For ZrHfTiN3 (P3m1) we ask which strain along [0001] under uniaxial stress gives a volume per atom of 10.824 Å³ within 0.008 Å³. The answer comes from a series of PBEsol calculations carried out in Quantum ESPRESSO. Keep in mind that runs are possible only at -2, -1, 0, +1 and +2 %.

We start at -1 % and obtain 10.808 Å³. At this point the value is too low. Recall that stretching a crystal usually gives it more volume. Following this, we move to +1 %, which gives 10.892 Å³.

The target is bracketed by -1 % and +1 %. A run at 0 %, between the two, gives 10.850 Å³. Between -1 % and 0 % there is no further setting to try, and neither of them comes within the tolerance of the target, even though 10.824 Å³ lies between their results. The closer one is -1 %, giving 10.808 Å³. Drawing a straight line between the two results, the target is reached at about -0.6 %.